**Determination of the share of Ge replaced by C that yields a prescribed mean nearest-neighbour distance in Ge (diamond)**

Calculations with PBE in GPAW are used to find the share of Ge replaced by C for which Ge (diamond) attains a mean nearest-neighbour distance of 1.6820 Å, to within 0.0400 Å. The settings considered here are restricted to 0, 37.5, 50, 87.5 and 100 %.

At 100 %, a value of 1.5450 Å is obtained. The first calculation used the setting at one end of the range and gave a value below the target. The search was accordingly restricted to the remaining side, where 87.5 % yielded 1.6560 Å. The result is therefore sufficiently close to the target of 1.6820 Å, and no further runs were needed.